### Tuning the volume per atom of Ba2ZrTiO6 (P4/mmm) by varying the biaxial strain in the (110) plane

At what biaxial strain in the (110) plane does the volume per atom of Ba2ZrTiO6 (P4/mmm) reach 14.588 Å³, to within 0.040 Å³? We answer this with calculations using PBE in VASP. The runs are restricted to -2, -1, 0, +1 and +2 %, and no other settings can be used.

The first run, at −1 %, gives 14.007 Å³. The value so far is too low. Since stretching a crystal usually gives it more volume, the next setting should be 0 %, which gives 14.202 Å³. A linear estimate from the last two runs puts the target at about +2.0 %. The nearest setting we can use is +2 %, giving 14.599 Å³. As this falls within the tolerance, we stop the search, having made three runs in total.